Question: which of these 14 point defects in crystals that contain nitrogen reaches a substitution energy of 3.1 eV, within 0.2 eV? We answer it with SevenNet-0 in SevenNet, one candidate per run.

Here is the change in volume per atom for each candidate, taken from earlier calculations.

| candidate | crystal structure | defect | change in volume (%) |
|---|---|---|---|
| NbNO | P2_1/c | Cl-doped, cell of 24 atoms | 3.8 |
| TaNb3N4 | P-6m2 | F-doped, cell of 32 atoms | 2.3 |
| Zr3HfN4 | Pmmm | C-doped, cell of 32 atoms | 0.5 |
| TaNb2N3 | P-6m2 | P-doped, cell of 24 atoms | 4.0 |
| Al3GaIn2N6 | Cm | Zr-doped, cell of 36 atoms | 0.1 |
| Ta6C2N | P312 | Se-doped, cell of 27 atoms | 4.6 |
| Hf3InN4 | Pm-3m | Sc-doped, cell of 64 atoms | 0.0 |
| AlGaIn5N7 | R3m | As-doped, cell of 42 atoms | 3.2 |
| InN | rock salt | C-doped, cell of 32 atoms | 0.2 |
| Sc3InN4 | Cmmm | O-doped, cell of 32 atoms | -0.1 |
| Ge5SnN8 | R-3m | C-doped, cell of 28 atoms | 0.6 |
| Li5GaTeN2 | P4/mmm | Sb-doped, cell of 36 atoms | -0.9 |
| GaAlN2 | P3m1 | C-doped, cell of 36 atoms | 0.8 |
| Th2SeN2 | I4/mmm | As-doped, cell of 25 atoms | 0.2 |

We use a trend from earlier results. In point defects in crystals that contain nitrogen, a larger change in volume per atom usually comes with a higher substitution energy. For Sb-doped Li5GaTeN2, the first candidate, the substitution energy is 0.5 eV. The result is too low. Next comes a crystal with a larger change in volume per atom. We take C-doped GaAlN2 (0.8 %) and get 3.2 eV. This matches the target of 3.1 eV. The search ends here.